Using MACE-MPA-0 in MACE 0.3.16, the Debye temperature was computed candidate by candidate to find, among 11 crystals of space group Amm2, one at 368.83 K within 10.00 K. The volume per atom of each candidate, known from earlier calculations, is listed below.

| candidate | volume per atom (Å³) |
|---|---|
| GaIn3Sb2P2 | 29.694 |
| NiIrGe | 13.581 |
| Al3NiCuRu3 | 13.135 |
| Sc3Zr3FeTe2 | 21.475 |
| MgZnCd2S2O2 | 19.692 |
| Al3BP3N | 15.459 |
| AlInAs2 | 21.148 |
| NiPd5Ge3 | 14.962 |
| Al2In4B2SbAs7 | 24.507 |
| GaIn3Sb3P | 32.261 |
| Zr3TiN4O2 | 17.222 |

For crystals of space group Amm2, earlier results indicated that the Debye temperature was mostly lower when the volume per atom was larger. The choice of candidates followed this trend.

1. We began with MgZnCd2S2O2, which gave 268.97 K.
2. Since the value fell short of the target, the next candidate was chosen with a smaller volume per atom. The calculation for NiIrGe (13.581 Å³) yielded 274.47 K.
3. As the result was too low, Al3NiCuRu3 followed, with a smaller volume per atom of 13.135 Å³. It gave 485.37 K.

The interval from 13.135 Å³ to 13.581 Å³ in volume per atom was indicated by the results and the search rule as the location of the wanted crystal. No untried candidate lay within it, so the search was closed. The closest computed value was that of NiIrGe, 274.47 K.